TiGeO4 (P-4m2): finding the right pressure for a target minimum direct gap

Here's the question. At what pressure does the minimum direct gap of TiGeO4 (P-4m2) reach 1.825 eV, within 0.004 eV? We answer it with LDA calculations in SIESTA. The structures weren't relaxed with the same method. That was done beforehand with PBE. We can't pick any setting we like. We can run at 0, 2, 4 and 8 GPa, and only there.

We start at 0 GPa. That gives 1.790 eV. The first run used the extreme setting. Its value came out too low. That leaves one direction. We try 4 GPa and get 1.824 eV. That is close enough to 1.825 eV. The search is done after two runs.